PBE calculations in VASP are used to find the thickness of a film with (11-20) faces that gives B2PN (P3m1) an electron affinity of 5.236 eV. A result within 0.070 eV counts as a match. No setting other than 4.3, 5.8, 7.2 and 8.7 Å is open for a run.

The search starts at 8.7 Å. The result there is 3.885 eV. The search began at the end of the range. That first value was too low. So the remaining settings all lie on one side. Next comes 7.2 Å, which gives 3.896 eV. Not far enough yet. The next setting is 5.8 Å, further in the same direction. It gives 4.405 eV. The direction was right, the distance too short. A run at 4.3 Å gives 5.219 eV. This lies close enough to the target of 5.236 eV. The search stops after four runs.